Finding the pressure that gives ZrHf2TiO8 (Pmm2) a chosen lattice parameter a

The question for ZrHf2TiO8 (Pmm2) is at which pressure its lattice parameter a reaches 3.5435 Å, within 0.0006 Å. We answer it with MACE-MPA-0 calculations in MACE. We cannot choose the setting freely, because runs are possible only at 0, 1.5, 3 and 4.5 GPa.

We start at 0 GPa and obtain 3.5507 Å. As pressure usually shortens the lattice parameters, and the present value is too high, the search moves towards 1.5 GPa. With this setting we obtain 3.5463 Å. The linear estimate from the last two runs is about 2.5 GPa. The nearest available setting is 3 GPa, and there the value is 3.5433 Å. The result therefore meets the target of 3.5435 Å within the tolerance, and we end the search.